At which biaxial strain in the (100) plane does the minimum direct gap of MgTaNbO6 (P-42_1m) come to 2.81 eV, within 0.01 eV? We determine this with r2SCAN in the unnamed plane-wave code. The crystal structures come from an earlier relaxation with PBEsol. Only the settings -3, -1.5, 0, +1.5 and +3 % are open to calculation.

The search begins at -3 %, where the result is 3.01 eV. A first result above the target at the outermost setting leaves only one direction open. The search therefore turns to 0 % and finds 2.88 eV. From a linear estimate through the last two runs, the target lies at about +1.6 %. The closest setting we can use is +1.5 %, which gives 2.85 eV. The last two runs, joined by a straight line, point to about +3.5 %. At +3 %, the nearest available setting, the result is 2.81 eV. The value falls within the tolerance, and the search concludes here.